# Search over strain along [0001] under uniaxial stress for a given mean nearest-neighbour distance of InBP2 (P3m1)

The aim of this series of runs is to find the strain along [0001] under uniaxial stress at which the mean nearest-neighbour distance of InBP2 (P3m1) reaches 2.1402 Å, within 0.0009 Å. Each run is an r2SCAN calculation in the unnamed plane-wave code. Runs can be carried out at 0, +1, +2 and +3 % and at no other settings.

Starting at 0 %, the value obtained is 2.1348 Å.

The result up to here was too low. Given that stretching a crystal usually moves its atoms apart, the appropriate next setting was +1 %, and it gave 2.1408 Å.

As this lies within the tolerance of the target, the search ended at this point.